# Finding a suitable change in volume per atom among calcium-doped crystals that contain sulfur

We have 9 calcium-doped crystals that contain sulfur and want one with a change in volume per atom of -0.585 %, within 0.080 %. The change in volume per atom is calculated for one candidate at a time, with r2SCAN using the unnamed plane-wave code.

The following table shows the distance to the site's neighbours of the candidates, as found in earlier calculations.

```
candidate  crystal structure                      defect  mean distance to neighbours (Å)
CuInS2                 I-42d  Ca-doped, cell of 32 atoms                             2.66
Mg2AlAgS4              I-42m  Ca-doped, cell of 64 atoms                             2.67
PbS                rock salt  Ca-doped, cell of 54 atoms                             2.89
ScTlS2              P6_3/mmc  Ca-doped, cell of 32 atoms                             2.97
SnS                     Pnma  Ca-doped, cell of 32 atoms                             2.80
ZnS                 wurtzite  Ca-doped, cell of 36 atoms                             2.63
CdS              zinc blende  Ca-doped, cell of 32 atoms                             2.69
Cu2ZnSnS4              I-42m  Ca-doped, cell of 32 atoms                             2.63
Na2PS3                  C2/m  Ca-doped, cell of 36 atoms                             2.85
```

For calcium-doped crystals that contain sulfur, a larger distance to the site's neighbours has mostly gone together with a smaller change in volume per atom in earlier results. We use this to decide which candidate to try.

We begin with Ca-doped PbS. Its change in volume per atom comes out as -0.390 %.

This is above the target. A larger distance to the site's neighbours should help. Ca-doped ScTlS2 has a distance to the site's neighbours of 2.97 Å, and its result is -0.611 %.

Since the result lies within the tolerance of the target, this is the crystal we were searching for.